For BiTeCl (P6_3mc), the question was at which biaxial strain in the (0001) plane its minimum direct gap would equal 1.030 eV, to within 0.009 eV. Runs with LDA (VWN) in FLEUR were made to answer it. The crystal structures had been relaxed with PBE+D3(BJ) before these calculations were made. Only the settings -0.8, 0, +0.8 and +1.6 % were available for the runs.

The first value obtained, at 0 %, was 1.083 eV. Too high a value had been obtained, and with only one run the direction was unclear. At +0.8 %, the second run gave 1.026 eV. The result lay within the tolerance of the target, so the search for 1.030 eV was complete after two runs. According to an interpolation between the runs, exactly 1.030 eV corresponded to about +0.744 %.